At which biaxial strain in the (0001) plane does the mean nearest-neighbour distance of In4SbAs2P (R3m) reach 2.6416 Å, within 0.0010 Å? We answer this with GFN1-xTB calculations in tblite. The choice of settings is limited to 0, +1, +2 and +3 %.

Starting at 0 % gives 2.6345 Å. It is known that stretching a crystal usually moves its atoms apart. The value so far is too low, so the next run uses +1 %, with a result of 2.6392 Å. The last step went the right way but not far enough. The next run, at +2 %, gives 2.6442 Å. The search ends without a setting inside the tolerance. The results for +1 % and +2 %, which are neighbours, enclose the target of 2.6416 Å. Of these, +1 % comes closest with 2.6392 Å. Drawing a straight line between them gives about +1.5 % for the target.